Calculations with r2SCAN in the unnamed code are used to identify which of 9 crystals of space group I-4 that contain nitrogen has a band gap of 2.91 eV, within 0.10 eV. The candidates are treated one at a time. For each candidate, the volume per atom has been obtained in earlier calculations. These values are as follows.

| candidate | volume per atom (Å³) |
|---|---|
| Al5AsN4 | 12.24 |
| HfGe5N8 | 11.96 |
| MgCdPb2N4 | 16.05 |
| Ag2AsPN4 | 11.88 |
| Al4GaN5 | 10.61 |
| ZnBeGe2N4 | 10.24 |
| SiGe5N8 | 10.96 |
| ZrSiGe2N4 | 14.26 |
| AlGaIn2N4 | 13.01 |

The choice is guided by earlier results for crystals of space group I-4 that contain nitrogen, in which those with a larger volume per atom mostly have a smaller band gap. A first calculation for Ag2AsPN4 yields 1.65 eV. As the value falls short of the target, the next candidate is chosen with a smaller volume per atom. This is ZnBeGe2N4 (10.24 Å³), which yields 2.91 eV. This identifies the crystal sought, after two runs.